## ScGa2InN4 (P3m1): adjusting strain along [0001] under uniaxial stress to reach a given band gap

The task in this entry is to find the strain along [0001] under uniaxial stress at which the band gap of ScGa2InN4 (P3m1) comes to 2.160 eV, with a tolerance of 0.005 eV. I use HSEsol in VASP. The structures used here had been relaxed beforehand with PBEsol, not with the method of the calculations themselves. Only the settings -1, -0.5, 0, +0.5 and +1 % are open to calculation.

A first calculation at 0 % yields 2.208 eV. Too high. To find the direction I need a second point, and at -1 % I obtain 2.252 eV. A linear estimate from the last two runs puts the target near +1.09 %. I run at +1 %, the closest available setting, and get 2.159 eV. This result lies close enough to 2.160 eV, and the search ends after three runs.

The table below gathers every run from this entry, in the order I carried them out.

| strain (%) | band gap (eV) |
|---|---|
| 0 | 2.208 |
| -1 | 2.252 |
| 1 | 2.159 |